The aim is to find the biaxial strain in its plane at which the film height of PtSnSe4 (single layer) reaches 2.961 Å, within 0.006 Å. This is determined by calculations with PBEsol in GPAW. Calculations are available only at the following settings: -1.2, 0, +1.2 and +2.4 %.

The search starts at 0 %, with a result of 3.000 Å.

Being too high, and with the direction not yet known from one run, the result calls for a second run at -1.2 %. This gives 3.040 Å.

A linear estimate based on the last two runs points to about +1.2 %, and the nearest available setting, +1.2 %, yields 2.961 Å.

The deviation from the target is within the tolerance. The search therefore ends.

The runs described above are given in the table below in chronological order.

| strain (%) | height (Å) |
|---|---|
| 0 | 3.000 |
| -1.2 | 3.040 |
| 1.2 | 2.961 |